**Finding the strain along [110] under uniaxial stress that gives BaTe (rock salt) the wanted uniaxial stress**

We want the strain along [110] under uniaxial stress at which BaTe (rock salt) has a uniaxial stress of 0.269 GPa, within 0.060 GPa. The calculations for this are done with MACE-MPA-0 in MACE. For this question, the runs are limited to -1.5, -0.75, +0.75 and +1.5 %. Other settings cannot be computed here.

At -0.75 %, the first calculation gives -0.299 GPa. Our result is too low, so we need to move the setting. We know that more stretching needs more tensile stress. That points us to +0.75 %, which gives 0.298 GPa. This falls within the tolerance, so the search is finished. For exactly 0.269 GPa, interpolation between the runs gives a setting of about +0.677 %.